The task is to find the biaxial strain in the (0001) plane at which Ga2InP3 (P3m1) has a volume per atom of 21.093 Å³. A deviation of 0.040 Å³ is allowed. Each run is a calculation with PBEsol, done in VASP. The runs can be done at -2.25, -1.5, -0.75 and 0 %. No other settings are possible.

The first run is at 0 %. It gives 21.808 Å³. The value so far is too high. We know that stretching a crystal usually gives it more volume. So the next setting is -0.75 %, on the side this points to. It gives 21.569 Å³.

A linear estimate from the last two runs gives about -2.24 %. The nearest available setting is -2.25 %. There we get 21.085 Å³. The target of 21.093 Å³ is reached within the tolerance. The search ends after three runs.